The aim of this search is to find the biaxial strain in the (010) plane at which the density of NiPt3Si4 (Pm) reaches 10.60 g/cm³, within 0.02 g/cm³. Each run is a PBE calculation in CP2K 2026.2. No run can be made at settings other than -2, -1, 0, +1 and +2 %.

At 0 %, the first calculation gives 10.76 g/cm³. A result that is too high can be corrected with a known relation, namely that stretching a crystal usually lowers its density. Following it, the search continues at +1 %, which gives 10.67 g/cm³. A linear estimate from the last two results places the target near +1.8 %. The next run is therefore at +2 %, the closest setting available, and it gives 10.59 g/cm³. With this result inside the tolerance, the workflow stops, having used three runs in total.

Each run mentioned above is summarised in the table that follows, in the order it was made.

| strain (%) | density (g/cm³) |
|---|---|
| 0 | 10.76 |
| 1 | 10.67 |
| 2 | 10.59 |